## Crystals that contain magnesium: matching a target volume per atom

The task is to find which of 12 crystals that contain magnesium has a volume per atom of 10.38 Å³, within 0.60 Å³. The volume per atom is calculated for one candidate at a time, with PET-OMAD-S in UPET.

The mean atomic mass of every candidate is already known. It is listed below.

| candidate | mean atomic mass (u) |
|---|---|
| MgHg2Se3 (Immm) | 110.4 |
| CaMg14W (P-6m2) | 35.3 |
| Mg3Cd3Se5S (P3m1) | 69.8 |
| MgZn2Se3 (P3m1) | 65.3 |
| MgCdW2O6 (Pmn2_1) | 60.0 |
| MgS (P4_2/mnm) | 28.2 |
| LiMgN (Pnma) | 15.1 |
| Mg8GePb3 (Pm-3m) | 74.1 |
| MgHfN2 (I4_1/amd) | 57.7 |
| Mg3Sb2 (P-3m1) | 63.3 |
| MgCdHgTe3 (Imm2) | 120.0 |
| Mg2ZnCd4S7 (R-3m) | 56.3 |

Among crystals that contain magnesium, a higher mean atomic mass mostly goes with a larger volume per atom. Earlier results show this. The choice of candidate follows from it.

The opening candidate is MgS, with a result of 23.48 Å³. The result is above the target. So a crystal with a lower mean atomic mass comes next: LiMgN, at 15.1 u. It yields 10.38 Å³. The match is found. The search ends here, after two runs.